This section determines the share of Al replaced by In at which AlSiCN (P3m1) has a mean nearest-neighbour distance of 1.8560 Å, within 0.0030 Å, using MACE-MPA-0+D3(BJ) in MACE. For this search, the permitted settings are 0, 33.3, 66.7 and 100 % and no others.

The first run, at 0 %, gives 1.8462 Å. A value that is too low, from a first run at an extreme setting, leaves settings on one side only. Next in line was 66.7 %, which gave 1.8795 Å. The last two runs, joined by a straight line, point to about 20 %. Taking the nearest setting, 33.3 %, gives 1.8614 Å. The search ends without a match. Between 0 % and 33.3 %, which are neighbours among the available settings, the target of 1.8560 Å is bracketed, yet both results miss the tolerance. The nearer one belongs to 33.3 % (1.8614 Å), and linear interpolation puts the target at about 21 %.